# Finding a crystal with a given Drude plasma energy among elemental crystals

This search goes through 14 elemental crystals to find one with a Drude plasma energy of 8.911 eV, within 0.200 eV. Candidates are calculated one by one with PBEsol, using ABINIT.

Earlier calculations give the Fermi velocity of each candidate, as listed below.

```
candidate  structure  mean Fermi velocity (×10⁵ m/s)
Ag               fcc                            14.2
Tl               hcp                            11.6
Au               fcc                            13.4
V                bcc                             4.1
Al               bcc                            16.3
Rb               fcc                             7.2
Re               fcc                             7.4
Hf               bcc                             4.1
Tl               bcc                            12.9
Cu               fcc                            10.7
Na               bcc                            10.6
Li               bcc                             8.4
K                bcc                             8.4
W                bcc                             8.2
```

Earlier results for elemental crystals show that those with a higher Fermi velocity mostly have a higher Drude plasma energy. This rule guides the choice of the next candidate.

1. The first calculation is for Tl (bcc) and gives 8.704 eV.
2. This is too low, so the next candidate should have a higher Fermi velocity. We take Au, whose Fermi velocity is 13.4 ×10⁵ m/s. It gives 8.934 eV.

The result lies within the tolerance around the target, which makes this crystal the answer to the search.